This search covers 13 sheets that contain tin. The target is an ionisation energy of 6.441 eV, within 0.100 eV. We run HSE06@PBE in GPAW 26.7.0 for one candidate at a time. The crystal structures were relaxed beforehand with another method, r2SCAN+D3(BJ). Earlier calculations give the band gap of each candidate. The table lists them.

| candidate | form | band gap (eV) |
|---|---|---|
| ZrSn2S6 | single layer | 1.9 |
| Pt2SnSe4S2 | 2 layers | 1.9 |
| SnSe2 | 2 layers | 1.3 |
| SnPbI6 | 2 layers | 1.5 |
| SnH4N2F2 | single layer | 5.0 |
| SnS2 | 2 layers | 2.4 |
| SnF4 | 4 layers | 5.8 |
| ZrSn3S8 | single layer | 1.8 |
| GeSn3Se8 | single layer | 1.1 |
| Sn4TeSe4S3 | 2 layers | 1.2 |
| SnO2 | single layer | 4.4 |
| ZrHfSn2S8 | single layer | 2.3 |
| PtSn2S6 | 2 layers | 2.3 |

Among sheets that contain tin, the ionisation energy is mostly higher where the band gap is larger. This is known from earlier results. We choose candidates with it in mind.

The search begins with GeSn3Se8, which gives 6.336 eV.

This falls short. We try Sn4TeSe4S3, with a larger band gap of 1.2 eV. It gives 6.334 eV.

Against the rule of thumb, Sn4TeSe4S3 moves us away from the target. The band gap is clearly not all that counts. The search continues. Since the value lies below the target, I choose a crystal with a larger band gap. This is SnSe2 (1.3 eV), which gives 6.427 eV.

This matches the target of 6.441 eV. The search ends here.